Among 9 crystals of space group Pmm2, a crystal with a density of 4.8 g/cm³ ± 0.2 g/cm³ is sought. Candidates are calculated one by one with PBE in VASP. For all candidates the mean atomic mass is available in advance, as listed below.

```
candidate   mean atomic mass (u)
LiAgSnSbAs                  86.0
MnCoNiPd                    69.7
KLaAl2Ge2                   62.9
Cd2Hg2SeS3                 100.1
In2CuAg4Au                 115.2
Ni3Au3Sn2                  125.6
RbLaAl2Ge2                  70.6
Co3Rh                       69.9
CsLaAl2Ge2                  78.5
```

Trend for crystals of space group Pmm2 from earlier results: higher mean atomic mass, mostly higher density. The search follows this trend.

Run 1: In2CuAg4Au, density 10.5 g/cm³. Too high. Moving to a lower mean atomic mass, CsLaAl2Ge2 (78.5 u) is calculated next and gives 4.7 g/cm³. This is within the tolerance of the target, so this crystal is the one sought.